Calculations with PBEsol in VASP 6.6.1 were used to find at which strain along [010] under uniaxial stress the volume per atom of MgZnSi2O6 (Cm) came to 10.226 Å³, within 0.005 Å³. The settings open to the runs were limited to -1, 0, +1 and +2 %.

The first calculation was done at 0 % and gave 10.191 Å³.
At this point the result was too low. It is known that stretching a crystal usually gives it more volume, so the search moved to +1 %. This gave 10.226 Å³.
That value was close enough to 10.226 Å³, and the search stopped there, having taken two runs.